This search determines the biaxial strain in the (001) plane that gives Rb2Zn3GeAs4 (C222) a density of 4.833 g/cm³ within 0.010 g/cm³. Each run is a PET-MAD-S 1.6 calculation in UPET. Only the following settings can be computed: -2, -1, 0, +1 and +2 %.

The search begins at -1 %, which gives 5.012 g/cm³. The next run uses +1 % and gives 4.889 g/cm³. It was chosen because the value so far is too high and stretching a crystal usually lowers its density. Fitting a straight line to the last two results puts the target near +1.9 %. The run is made at +2 %, the nearest available setting, giving 4.831 g/cm³. This meets the target within the tolerance. The search ends after three runs.